The aim was to find which of 12 crystals that contain oxygen had a transverse speed of sound of 3.83 km/s, within 0.05 km/s. The transverse speed of sound was calculated for one candidate at a time with PET-OMat-S in UPET 0.3.1.

The table below lists the volume per atom of the candidates, taken from earlier calculations.

```
candidate,structure,volume per atom (Å³)
MnFeAgO4,Imma,12.0
Ni2PbAs2H2O10,C2/m,11.5
ScFe2RuO6,R3,11.0
NbFePb2O6,Pmm2,14.5
LiFePO4,R-3,11.9
EuMnO2,R-3m,13.9
Mg2SiGeO6,R3,9.6
Ca2HfPtO6,C2/m,12.3
Zn4CdO5,I-4m2,13.2
MgCo3O4,Amm2,12.9
LuV2BiO8,I-4,12.4
BaNi3O4,Cmmm,15.0
```

Earlier results for crystals that contain oxygen showed that those with a larger volume per atom mostly had a lower transverse speed of sound. This guided the choice of candidates.

The first calculation, for NbFePb2O6, gave a transverse speed of sound of 1.78 km/s. Since the value was too low, ScFe2RuO6 was calculated next, as its volume per atom of 11.0 Å³ was smaller. The result was 3.46 km/s. A linear estimate from the last two results placed the target near a volume per atom of 10.2 Å³. The closest remaining candidate was Mg2SiGeO6, at 9.6 Å³, which gave 4.93 km/s. The search closed without a result. From the values obtained and the rule that guided the choice of candidates, the volume per atom sought lay between 9.6 Å³ and 11.0 Å³. Of the candidates still untried, none fell between these limits. Among the crystals computed, ScFe2RuO6 was closest, at 3.46 km/s.